**Screening crystals that contain boron by elastic constant C44**

The aim is to identify, among 10 crystals that contain boron, a crystal with an elastic constant C44 of 48.09 GPa within 4.00 GPa, calculating the elastic constant C44 of one candidate after another with PET-OMAD-S in UPET.

Earlier calculations have already provided the formation energy of every candidate, summarised in the table that follows.

```
candidate   structure  formation energy (eV/atom)
MgB2           P6/mmm                       −0.14
HfAl3B8        P6/mmm                       −0.25
Al2B2Sb3As        R3m                        0.31
NbB2           P6/mmm                       −0.78
InBN2             R3m                        0.04
Al3InBAs5         R3m                       −0.14
AlB2PN2          P3m1                       −0.67
KCu2BN2        I4/mmm                        0.00
B3AsPN           P3m1                       −0.10
In3BP4            R3m                        0.05
```

For crystals that contain boron, earlier calculations indicate that where the formation energy is higher, the elastic constant C44 is mostly lower. This trend steers the search.

Starting with In3BP4, the calculation gives 29.44 GPa. The value is too low, which points to a lower formation energy. The next choice, B3AsPN at −0.10 eV/atom, yields 127.63 GPa. That is too high, so a crystal with a higher formation energy is chosen next: InBN2, whose formation energy is 0.04 eV/atom. It gives 68.74 GPa. After three runs, the closest result remains that of In3BP4, at 29.44 GPa. The search rule and the values obtained so far indicate that the wanted crystal has a formation energy between 0.04 eV/atom and 0.05 eV/atom, and as no untried candidate lies in that range, the search ends without a match.